We want the transverse strain of Si7Sn3 (I-4m2) to come to 0.245 %, give or take 0.050 %, by changing the strain along [001] under uniaxial stress. Each run is a calculation with PET-OMAD-S in UPET 0.3.1. Only the following settings are available for runs: -1.5, -0.75, +0.75 and +1.5 %.

Starting at -1.5 %, we find 0.534 %. Our current result is too high. We know that a crystal that is stretched in one direction usually shrinks across it, and this tells us to move to +0.75 %. There the value is -0.257 %.

A straight line through the last two runs reaches the target at about -0.68 %. The nearest available setting is -0.75 %, which gives 0.267 %. That is within the tolerance, and the search is complete.